For CuAu2Sn3 (C2/m), which biaxial strain in the (100) plane brings the mean nearest-neighbour distance to 2.692 Å? We accept a result within 0.002 Å. Calculations are done with PET-MAD-S 1.6, using UPET 0.3.1. The setting is limited to a fixed set. It can take -3.6, -2.4, -1.2 and 0 %, and nothing in between.

The search begins at −2.4 %, where the value is 2.677 Å.
The value so far is too low. Since stretching a crystal usually moves its atoms apart, the next setting is −1.2 %. It gives 2.693 Å.
That is close enough to 2.692 Å. We stop here.